**Exercise: screening films that contain scandium for a chosen ionisation energy**

The task is to find, among 12 films that contain scandium, a crystal whose ionisation energy is 5.86 eV within 0.10 eV. I run PBE in CP2K for one candidate after another. From earlier calculations I already know the band gap of every candidate:

| candidate | crystal structure | film | band gap (eV) |
|---|---|---|---|
| ScAlGaN3(010) | Imm2 | 6.6 Å | 1.89 |
| Y2ScNbO7(010) | Cm | 14.4 Å | 3.74 |
| LaScO3(001) | Pnma | 8.6 Å | 3.48 |
| ScAl2InO6(010) | P2_1/c | 7.7 Å | 1.61 |
| ScGaO3(100) | C2/m | 12.7 Å | 3.39 |
| YSc4N5(100) | C2/m | 14.1 Å | 0.30 |
| ScAlO3(11-20) | R-3 | 5.1 Å | 3.21 |
| Sc2GaN3(010) | Immm | 6.7 Å | 1.04 |
| ScAl2Ga3N6(10-10) | P31m | 9.8 Å | 2.18 |
| ScInO3(001) | C2/m | 19.9 Å | 2.53 |
| ScInN2(11-20) | R-3m | 6.6 Å | 0.37 |
| Sc3AlInN5(010) | Imm2 | 4.5 Å | 1.40 |

Earlier results for films that contain scandium show that those with a larger band gap mostly have a higher ionisation energy. I use this to choose the next candidate.

My first calculation is for ScInO3(001), which gives 6.45 eV. This is too high, so I take a crystal with a smaller band gap next: ScAlGaN3(010), whose band gap is 1.89 eV. It gives 4.57 eV. A straight line through the last two results puts the target at a band gap of about 2.33 eV. Of the candidates left, ScAl2Ga3N6(10-10) comes nearest (2.18 eV), and it gives 5.91 eV. That fits 5.86 eV within the tolerance, and the search ends after three runs.